# Crystals of space group I4_1/amd: finding a crystal by its maximum zone-centre phonon frequency without LO shift

Among 17 crystals of space group I4_1/amd, find one with a maximum zone-centre phonon frequency without LO shift of 193.1 cm⁻¹ to within 30.0 cm⁻¹. Each candidate needs its own SevenNet-l3i5 calculation in SevenNet 0.13.0. The table shows the volume per atom for every candidate, taken from earlier calculations.

| candidate | volume per atom (Å³) |
|---|---|
| HfSiO4 | 10.982 |
| YInN2 | 14.013 |
| HfO2 | 14.158 |
| BSbO4 | 9.278 |
| LiInS2 | 19.358 |
| Cu2SiO4 | 11.089 |
| CeNO4 | 11.988 |
| HfS2 | 23.961 |
| NbBO4 | 9.227 |
| Sn | 28.362 |
| TaBO4 | 9.074 |
| Cu2PbO2 | 15.682 |
| TiO2 | 11.732 |
| HfSe2 | 26.934 |
| BiNO4 | 12.738 |
| V2N | 10.493 |
| ZnCuO2 | 9.830 |

Among crystals of space group I4_1/amd, a larger volume per atom mostly goes with a lower maximum zone-centre phonon frequency without LO shift. We use this to choose the next candidate. We begin with ZnCuO2. It gives 423.5 cm⁻¹. That is too high. So we pick a crystal with a larger volume per atom: HfO2, whose volume per atom is 14.158 Å³. It gives 616.9 cm⁻¹. The result for HfO2 moved away from the target, against the rule of thumb. So the volume per atom is not all that counts. We carry on. A larger volume per atom should bring the value down. So we try HfS2, at 23.961 Å³. The result is 322.0 cm⁻¹. Drawing a straight line through the last two results suggests a volume per atom of about 28.246 Å³. Next is Sn, which comes nearest with 28.362 Å³. It returns 105.6 cm⁻¹. The last two results, joined by a straight line, point to a volume per atom of roughly 26.582 Å³. Next: HfSe2 (26.934 Å³), result 188.0 cm⁻¹. This crystal meets the target of 193.1 cm⁻¹. The search is complete.